At which pressure does the mean nearest-neighbour distance of Al6CoCu4Ru (P2/m) come to 2.475 Å, within 0.001 Å? This question is addressed by MACE-MPA-0 calculations performed with MACE. Runs are available exclusively at 0, 1.5, 3, 4.5 and 6 GPa, and no intermediate settings were examined.

Starting at 3 GPa, we obtain 2.481 Å.

The present value is too high. Because pressure usually brings the atoms closer together, the appropriate next setting is 4.5 GPa, and this yields 2.475 Å.

The target is reproduced within the tolerance, and the search terminates at this point.